LiTaO3 (R-3c): finding the share of Li replaced by Na that gives the wanted lattice parameter c

Question: at which share of Li replaced by Na does the lattice parameter c of LiTaO3 (R-3c) reach 13.6027 Å, within 0.0050 Å? Calculations with r2SCAN in VASP are used to find out. Runs can be done only at 0, 25, 50, 75 and 100 %.

First run at 25 %: 13.6722 Å. Since the value is too high and the trend is unknown, a test run follows at 50 %: 13.6312 Å.

The last two runs, joined by a straight line, put the target near 67 %. Next is 75 %, the nearest available, with 13.6018 Å. That is within the tolerance of the target, so the search stops here.